### Finding the biaxial strain in the (001) plane at which CoSe (P4/nmm) reaches a target volume per atom

The task is to tune the biaxial strain in the (001) plane for CoSe (P4/nmm) until its volume per atom is 16.08 Å³, give or take 0.03 Å³. Each run is an LDA calculation in Quantum ESPRESSO. The available settings are -2, -1, 0, +1 and +2 %. No other values can be run.

The search begins at +1 %, where the value is 16.40 Å³. So far the value is too high. Physics helps here: stretching a crystal usually gives it more volume. The next run therefore uses −1 % and gives 16.06 Å³. The tolerance is met, and no further run is needed.